To find, among 9 crystals of space group R3m, the one with a mean nearest-neighbour distance of 2.082 Å, within 0.020 Å, I calculated the candidates one by one using PET-OMAD-S in UPET 0.3.1.

Below is a table of the candidates with their mean atomic mass, known in advance.

```
candidate   mean atomic mass (u)
KNbO3                       36.0
ZnAl3C3                     26.1
Li2Zn2AlSb                  48.9
ZnBeTeSe                    70.2
Ga5As3P2                    63.5
Si5Ge2Sn3                   64.2
MgSnTeSe                    87.4
TaNb2WP4                    84.3
In4As3N                     87.3
```

Since earlier results for crystals of space group R3m show that a higher mean atomic mass mostly comes with a larger mean nearest-neighbour distance, I let this guide the choice.

For Li2Zn2AlSb, the first one I calculated, the result was 2.652 Å. Being too high, the result pointed to a crystal with a lower mean atomic mass. That was ZnAl3C3, at 26.1 u, with a result of 1.991 Å. A linear estimate from the last two results gives a mean atomic mass of roughly 29.2 u, so I took KNbO3, the nearest of those left at 36.0 u, and got 2.072 Å. That makes this crystal the one being looked for, and the search stops here.